Screening crystals that contain gallium for a required minimum direct gap

The task is to find which of 9 crystals that contain gallium has a minimum direct gap of 2.808 eV, within 0.060 eV. The minimum direct gap is computed with rVV10 in VASP 6.6.1, one candidate at a time. Before these calculations, all structures had been relaxed with r2SCAN. The candidates and their known mean atomic mass are listed below.

```
candidate   structure  mean atomic mass (u)
AlGa3P4          Amm2                    45
AlGa2Sb3         Imm2                    89
Al2GaIn2N5        R3m                    42
GaCuO2           R-3m                    41
Al2GaIn2P5        R3m                    51
MgGaInO4          R3m                    39
GaInCdO4          R3m                    52
InGaZnO4          R3m                    45
ScGaO3             Cm                    33
```

For crystals that contain gallium, previous results indicate that the minimum direct gap mostly falls as the mean atomic mass rises: a higher mean atomic mass tends to mean a smaller minimum direct gap. The choice of candidate follows this trend. The first candidate is GaCuO2, and its minimum direct gap comes out at 1.721 eV. Since the value is too low, the next choice is ScGaO3, whose mean atomic mass of 33 u is lower. It yields 2.845 eV. This is close enough to the target, and the search among the candidates ends here after two runs.